This section determines the biaxial strain in the (100) plane at which the strain normal to the plane of Hg4PbS5 (Imm2) reaches -1.099 %, within 0.200 %, using PBE calculations in Quantum ESPRESSO 7.5. Runs can be carried out at -2, -1, +1 and +2 %, and at no other setting.

At +2 %, the initial run gives -1.986 %.

Physical reasoning fixes the next step. The present value is too low, and a crystal that is stretched in a plane usually gets thinner across it, so the search continues with +1 %, giving -1.020 %.

This is within the tolerance, and the search ends after two runs.